**Which pressure gives CuI (zinc blende) the mean nearest-neighbour distance we want?**

The task is to find the pressure at which CuI (zinc blende) has a mean nearest-neighbour distance of 2.56 Å, within 0.01 Å, using PBE calculations in VASP 6.6.1. Not every setting is open to calculation. Runs can be carried out at 0, 2, 4 and 8 GPa only.

Starting at 0 GPa, the calculation gives 2.63 Å. It is well established that pressure usually brings the atoms closer together. Given that the current value is too high, 4 GPa is the natural next choice, and it yields 2.56 Å. With that, the target of 2.56 Å is met within the tolerance after two runs.